At which pressure does the lattice parameter c of AlB5P6 (Amm2) come to 17.37 Å, within 0.01 Å? This is determined below with LDA in CP2K. The settings considered here are restricted to 0, 1.5, 3 and 6 GPa.

A first calculation at 1.5 GPa gives 17.33 Å.

It is known that pressure usually shortens the lattice parameters. With the current value too low, the calculation was therefore repeated at 0 GPa, which yielded 17.37 Å.

The target is thus reached within the tolerance, and the search was completed after two runs.